The target is a minimum direct gap of 0.872 eV for Mo2TeS3 (Imm2), with a tolerance of 0.010 eV. The setting varied is the pressure. Each run uses vdW-DF-cx in SIESTA. The crystal structures were relaxed beforehand with PBE+D3(BJ). Runs were possible only at the settings 0, 2, 4 and 6 GPa.

The first run, at 0 GPa, gives 0.664 eV.

Since the first setting lies at one end of the range, a result that is too low leaves only one side open. The search moves to 2 GPa. This run gives 0.754 eV.

A straight line through the last two runs reaches the target at about 4.6 GPa. The nearest available setting is 4 GPa. It gives 0.834 eV.

The result moved toward the target but fell short. We continue to 6 GPa. This gives 0.874 eV.

The tolerance is met, and the search stops after four runs.

By interpolation, the setting for exactly 0.872 eV is about 5.90 GPa.